Target bulk modulus in crystals of three elements

The target is a bulk modulus of 192 GPa, within 6 GPa. The candidates are 11 crystals of three elements. They are calculated one after the other with MACE-MPA-0 in MACE. Earlier calculations give the mean nearest-neighbour distance for each candidate. The values are listed below.

| candidate | structure | mean nearest-neighbour distance (Å) |
|---|---|---|
| LiAsO2 | R-3m | 2.21 |
| CsTaCl3 | P6_3/mmc | 2.75 |
| Si4SnC5 | I-4 | 1.93 |
| AlInSe2 | P4/mmm | 2.86 |
| YTiO3 | cubic perovskite | 2.11 |
| NiCuSn | I4mm | 2.61 |
| CoCu5Sn2 | Pmm2 | 2.60 |
| Zn3Te2Se | P-3m1 | 2.78 |
| ScIn3O6 | R-3 | 2.12 |
| MgZn2Te3 | P3m1 | 2.72 |
| LiNi2Sn | Heusler | 2.60 |

The choice is guided by earlier results. For crystals of three elements, a larger mean nearest-neighbour distance mostly means a lower bulk modulus.

First comes LiNi2Sn. The calculated bulk modulus is 112 GPa.

The result is below the target, so we pick a crystal with a smaller mean nearest-neighbour distance. This is LiAsO2, with 2.21 Å. It yields 70 GPa.

Contrary to the rule of thumb, LiAsO2 moved the result away from the target. The mean nearest-neighbour distance does not account for everything. More candidates follow. Since the result is too low, the next choice is Si4SnC5, with a smaller mean nearest-neighbour distance of 1.93 Å. The calculation gives 189 GPa.

The result matches the target within the tolerance. The search ends with this crystal after three runs.